Target: a lattice parameter a of 6.474 Å for RbGa3 (I-4m2), within 0.010 Å. The setting varied is share of Rb replaced by Cs, and each run is carried out with PBE in GPAW 26.7.0. Runs are possible at 0, 33.3, 66.7 and 100 % and at no other setting.

The first run, at 0 %, gives 6.431 Å.
With the first run at the limit of the range giving too low a value, the remaining settings all lie on one side of it. Of these, 66.7 % is taken next. The result is 6.506 Å.
A linear estimate from the last two results puts the target at roughly 38 %, so the next run is at 33.3 %. It gives 6.436 Å.
The workflow reports no suitable setting. The target, 6.474 Å, falls between the results of the adjacent settings 33.3 % and 66.7 %, and neither is within the tolerance. 66.7 % is the closer, giving 6.506 Å. A linear estimate puts the crossing at about 51 %.

All runs from this workflow are summarised in the following table, in order of execution.

```
share replaced (%)  a (Å)
0                   6.431
66.7                6.506
33.3                6.436
```